We search for the thickness of a hydrogen-capped film with (110) faces that brings the electron affinity of SiGe (zinc blende) to 3.46 eV within 0.03 eV, using rSCAN in GPAW 26.7.0. The crystal structures come from an earlier relaxation with PBEsol. The setup permits calculations at 3.9, 7.8, 11.7 and 15.7 Å and at no other settings.

We start at 3.9 Å and obtain 2.77 eV. The first run takes the outermost setting and undershoots the target. With settings available on one side only, 11.7 Å comes next and produces 3.46 eV. This lies within the tolerance around the target of 3.46 eV, so the search stops after two runs.